### Finding the biaxial strain in the (001) plane at which CuO (P4_2/mmc) reaches a target density

Calculations with r2SCAN in VASP are used to find the biaxial strain in the (001) plane at which the density of CuO (P4_2/mmc) equals 6.00 g/cm³ to within 0.01 g/cm³. Within this work, runs are possible at -0.8, 0, +0.8 and +1.6 % and at no other settings.

At 0 %, the first run yields 6.12 g/cm³. It is known that stretching a crystal usually lowers its density. With the present value too high, the next run therefore uses +0.8 %, which yields 6.06 g/cm³. From a straight line through the last two points, about +1.60 % should reach the target. Running at the nearest setting, +1.6 %, gives 6.00 g/cm³. Since this result is close enough to the target of 6.00 g/cm³, the search ends.